**Finding a crystal with a wanted Young's modulus among crystals that contain sulfur**

This search goes through 9 crystals that contain sulfur to find one with a Young's modulus of 48.3 GPa, within 2.0 GPa. The Young's modulus is calculated with Stillinger-Weber in LAMMPS, one candidate at a time. Here is the volume per atom of every candidate, taken from earlier calculations:

<table>
<tr><th>candidate</th><th>volume per atom (Å³)</th></tr>
<tr><td>CdHgSeS (P3m1)</td><td>26.43</td></tr>
<tr><td>ZnCd3SeS3 (R3m)</td><td>24.26</td></tr>
<tr><td>Hg4TeSeS2 (P-4m2)</td><td>27.79</td></tr>
<tr><td>CdHg2Se2S (Imm2)</td><td>26.97</td></tr>
<tr><td>Zn4TeSe2S (I-42m)</td><td>23.53</td></tr>
<tr><td>Cd2SeS (I-42d)</td><td>26.22</td></tr>
<tr><td>Hg10TeSe8S (Cm)</td><td>28.33</td></tr>
<tr><td>Zn2Hg2TeSe2S (P3m1)</td><td>25.79</td></tr>
<tr><td>ZnHg2SeS2 (P1)</td><td>24.28</td></tr>
</table>

For crystals that contain sulfur, earlier results show a common pattern: when the volume per atom is larger, the Young's modulus is mostly lower. Let's use that to pick candidates. As a first try, Zn2Hg2TeSe2S gives 65.1 GPa. Because the result is too high, we choose CdHg2Se2S, whose volume per atom of 26.97 Å³ is larger. Its result is 64.3 GPa. That is too high, so next is a crystal with a larger volume per atom: Hg10TeSe8S, at 28.33 Å³. It gives 49.6 GPa. This crystal matches the target, which ends the search after three runs.